**A screen of crystals of space group P-3m1 that contain nitrogen for a desired Debye temperature**

Among 11 crystals of space group P-3m1 that contain nitrogen, the search is for a crystal with a Debye temperature of 694 K, within 10 K, and the candidates are taken one by one and calculated with MACE-MPA-0 using MACE.

The table below lists the candidates together with their mean atomic mass, which is already known.

| candidate | mean atomic mass (u) |
|---|---|
| CrMo2N3 | 47.7 |
| HfTiTaN3 | 74.9 |
| NbMoN2 | 54.2 |
| Zr2Hf2CN3 | 74.2 |
| YSc2N3 | 36.8 |
| Y2ScN3 | 44.1 |
| HfCrN2 | 64.6 |
| Hf5NbN6 | 89.1 |
| Y2InN3 | 55.8 |
| TiTaN2 | 64.2 |
| Ti4Nb2CN5 | 38.3 |

Earlier results for crystals of space group P-3m1 that contain nitrogen show that those with a higher mean atomic mass mostly have a lower Debye temperature, and this trend guides the choice of candidates.

The search opens with TiTaN2, for which the Debye temperature comes to 577 K. The result lies below the target, so the next candidate should have a lower mean atomic mass. This is CrMo2N3, whose mean atomic mass is 47.7 u, and it yields 753 K. A straight line through the last two results puts the target at a mean atomic mass of about 53.2 u. Among the remaining candidates, NbMoN2 comes nearest, with 54.2 u, and it gives 688 K. This crystal is therefore the one that was sought, and the search ends here.